**Screening crystals that contain gallium for a target formation energy**

This section searches 12 crystals that contain gallium for a formation energy of -1.5998 eV/atom, with a tolerance of 0.0700 eV/atom. The formation energy is calculated for each candidate in turn, with LDA in VASP. The candidates and their mean nearest-neighbour distance, as found in earlier calculations, are as follows.

<table>
<tr><th>candidate</th><th>structure</th><th>mean nearest-neighbour distance (Å)</th></tr>
<tr><td>Sc2AlGa2InN6</td><td>C2</td><td>2.0875</td></tr>
<tr><td>Ga2AsP</td><td>Pmn2_1</td><td>2.3565</td></tr>
<tr><td>Ga4TeSe2S</td><td>R3m</td><td>2.4320</td></tr>
<tr><td>Sc7GaN8</td><td>Cmmm</td><td>2.1925</td></tr>
<tr><td>GaIn3Se3S</td><td>P3m1</td><td>2.5501</td></tr>
<tr><td>Ga2SbAs</td><td>R3m</td><td>2.4813</td></tr>
<tr><td>Ga2SeO2</td><td>I4/mmm</td><td>2.1821</td></tr>
<tr><td>GaInCd3GeO8</td><td>Cm</td><td>1.9957</td></tr>
<tr><td>Y3GaN4</td><td>R-3m</td><td>2.3193</td></tr>
<tr><td>GaB2SbAs2</td><td>P3m1</td><td>2.1844</td></tr>
<tr><td>GaAl3As4</td><td>Cm</td><td>2.4371</td></tr>
<tr><td>Ta2GaMo</td><td>Heusler</td><td>2.7463</td></tr>
</table>

The choice is guided by a trend seen in earlier results for crystals that contain gallium: those with a larger mean nearest-neighbour distance mostly show a higher formation energy.

First, Ga2SbAs is calculated. Its formation energy is -0.1846 eV/atom. That is too high, so a crystal with a smaller mean nearest-neighbour distance comes next: Sc2AlGa2InN6, whose mean nearest-neighbour distance is 2.0875 Å. It gives -1.0886 eV/atom. The result is above the target. The next candidate, GaInCd3GeO8, has a smaller mean nearest-neighbour distance of 1.9957 Å and gives -1.6392 eV/atom. This is the crystal the search was looking for, found after three runs.